The task here is to find the pressure that brings the mean nearest-neighbour distance of SnPbSe2 (R-3m) to 3.01 Å, with a tolerance of 0.01 Å. The answer comes from calculations with PET-OMat-S using UPET 0.3.1. Calculations are available only at the following settings: 0, 2, 4 and 8 GPa.

The search begins at 0 GPa, where the result is 3.05 Å.

The value so far is too high. Since pressure usually brings the atoms closer together, the next setting should lie on the side this indicates, so we try 2 GPa. It gives 3.01 Å. That is close enough to 3.01 Å, and the search stops after two runs.